## Choice of pressure for a required band gap in HfSeS (C2/m)

The band gap of HfSeS (C2/m) depends on the pressure. Target: 0.213 eV, tolerance 0.030 eV. Each run is a rev-vdW-DF2 calculation in CP2K. The calculations cover 0, 1.5, 3 and 6 GPa. No other settings are available.

Run 1 at 0 GPa gives 0.536 eV. Run one was made at an extreme setting and came out too high. That leaves settings on one side only. 1.5 GPa is next, with a result of 0.387 eV. The last two points, joined by a straight line, hit the target near 3.3 GPa. Next run: 3 GPa. Result: 0.224 eV. This falls within the tolerance, and the search is done.